Calculations with PBEsol in VASP are used to identify which of 11 crystals that contain fluorine has a band gap of 6.9 eV, to within 0.2 eV. They are done one candidate at a time. Earlier calculations give the formation energy for each candidate, as shown below.

| candidate | structure | formation energy (eV/atom) |
|---|---|---|
| CsNaBeF4 | P6_3 | -3.034 |
| BaF2 | Pnma | -3.898 |
| La2In2N3F3 | Pm | -1.738 |
| K2FeAgF6 | Fm-3m | -2.204 |
| CsKGeF6 | P3m1 | -2.783 |
| Cs7KF8 | Fm-3m | -2.668 |
| MnTlF4 | P-43m | -1.957 |
| Gd2CF2 | P-3m1 | -2.400 |
| Cd3Br2Cl2F2 | Fmmm | -1.278 |
| ZnSnF6 | R-3 | -2.427 |
| CsKF2 | P4/mmm | -2.649 |

Among crystals that contain fluorine, a higher formation energy has mostly been found together with a smaller band gap in earlier results. The search makes use of this. The first candidate is CsKGeF6, and its band gap comes out as 6.0 eV. Since the value lies below the target, CsNaBeF4 follows, with its lower formation energy of -3.034 eV/atom. It yields 6.4 eV. The value is below the target, which points to a lower formation energy. Accordingly, BaF2 (formation energy -3.898 eV/atom) is calculated and gives 7.0 eV. With this value the target of 6.9 eV is met within the tolerance, and this crystal is taken as the one sought.